**A wanted minimum direct gap and where to find it among crystals that contain arsenic**

Our task is to find, among 9 crystals that contain arsenic, a crystal with a minimum direct gap of 0.258 eV, within 0.040 eV. Each candidate is calculated in turn with HSE06, using PySCF. The crystal structures used here had been relaxed beforehand with PBEsol. To steer the search we use the mean atomic mass, which is already known for every candidate, as shown in the table below.

| candidate | structure | mean atomic mass (u) |
|---|---|---|
| AlB3As4 | P-43m | 44.89 |
| Ga4As3P | Amm2 | 66.83 |
| Al3BSb2As2 | Pmm2 | 60.64 |
| Al2AsP | Pmn2_1 | 39.96 |
| LiIn3As2Se2 | P-4m2 | 82.40 |
| In2AsP | P3m1 | 83.88 |
| AlIn3SbAs3 | R3m | 89.75 |
| In4SbAs2P | Pmm2 | 95.23 |
| Al2In2As3P | Pmm2 | 67.42 |

Since earlier results for crystals that contain arsenic mostly pair a higher mean atomic mass with a smaller minimum direct gap, we can use the mean atomic mass to steer the search among these candidates.

We start with In2AsP, whose minimum direct gap comes out as 0.673 eV.

This is too high, so a crystal with a higher mean atomic mass is chosen next: In4SbAs2P, with a mean atomic mass of 95.23 u. It gives 0.233 eV.

This crystal thus meets the target of 0.258 eV within the tolerance, and the search is complete after two runs.